Question: which of 9 crystals of two elements has a minimum direct gap of 2.5 eV, within 0.1 eV? The minimum direct gap is calculated for one candidate at a time with LDA in GPAW 26.7.0. Structures used here had been relaxed beforehand with r2SCAN+D3(BJ). For guidance, the table gives the already known mean atomic mass of every candidate.

```
candidate  structure  mean atomic mass (u)
GaTe        P6_3/mmc                 98.66
Sb2S3           Pnma                 67.94
CS2           rutile                 25.38
CBr4            C2/c                 66.33
HgBr          I4/mmm                140.25
BeCl2       fluorite                 26.64
Sb2S3           C2/m                 67.94
Te2C          rutile                 89.07
InTe             R3m                121.21
```

For crystals of two elements, earlier results link a higher mean atomic mass to a smaller minimum direct gap in most cases. The choice of candidates follows that trend.

1. Run 1: CS2, with 2.9 eV.
2. With the result too high, the search moves to BeCl2, whose mean atomic mass is 26.64 u, a higher value. It yields 2.4 eV.

Since this crystal fits, the search stops after two runs.